The question addressed here is which thickness of a film with (110) faces gives InAs (zinc blende) a minimum direct gap of 0.60 eV, with a tolerance of 0.02 eV. The answer is obtained from LDA calculations in GPAW. All calculations were performed on structures that had been relaxed beforehand with PBEsol. The set of admissible settings is restricted to 6.4, 8.6, 10.7 and 12.9 Å.

A first calculation is carried out at 8.6 Å. It gives 0.85 eV.

As the value is too high and its dependence on the setting is not yet known, the next run is made at 12.9 Å, with the result 0.52 eV.

The target lies between the results at 8.6 Å and 12.9 Å, so the next run is made at 10.7 Å, between the two. It gives 0.61 eV.

This value agrees with the target of 0.60 eV within the tolerance, so no further run is required.